Here we search for the share of N replaced by C at which the volume per atom of HfN (rock salt) equals 11.63 Å³ to within 0.04 Å³, using WC in SIESTA. The workflow supports runs at 0, 25, 50, 75 and 100 % and at no other settings.

The first run, at 75 %, gives 12.07 Å³. This is above the target, and one point is not enough to show which way to move. A second run at 25 % gives 11.65 Å³. This is close enough to the target of 11.63 Å³, and the search ends after two runs.